Calculations with r2SCAN in VASP are used to find the biaxial strain in the (001) plane at which the minimum direct gap of In2Ge2O7 (Fd-3m) equals 2.01 eV to within 0.04 eV. Only the settings -2, -1, 0, +1 and +2 % were available for the runs.

A first run is made at 0 % and gives 2.09 eV.

One run does not reveal in which direction a lower value lies, so a second run is made at +1 %. The result is 1.88 eV.

Between the neighbouring settings 0 % and +1 %, the results bracket the target of 2.01 eV without either falling inside the tolerance. The search therefore finds no suitable setting. Closest is 0 %, which gives 2.09 eV, and a straight line between the two results meets the target at about +0.4 %.